**Searching crystals of space group Immm for a target density**

Candidates from a set of 13 crystals of space group Immm are calculated one at a time with PBE in VASP, until one shows a density of 3.52 g/cm³ within 0.40 g/cm³. The table collects the mean atomic mass of the candidates, which we know before starting.

```
candidate  mean atomic mass (u)
Zr2SiC2                   46.91
KAlH5                     10.16
WTe                      155.72
PdRu2B4                   50.26
Ga2SnO2                   58.03
Al7Co8                    44.02
Ge                        72.63
TiB2                      23.16
Hf2H5                     51.72
ScInS3                    51.19
FeW2B2                    89.03
Al3Pd                     46.84
ZrHf2C3                   80.71
```

Earlier results for crystals of space group Immm show that those with a higher mean atomic mass mostly have a higher density, and this trend guides the choice among the candidates.

The first candidate, Hf2H5, gives 7.63 g/cm³. The value exceeds the target, and we choose KAlH5, whose mean atomic mass is lower at 10.16 u. It gives 1.08 g/cm³. The straight line through the last two results meets the target at a mean atomic mass of about 25.64 u, so TiB2, with 23.16 u, comes next. It gives 3.42 g/cm³. This crystal therefore matches the target of 3.52 g/cm³, and the search stops after three runs.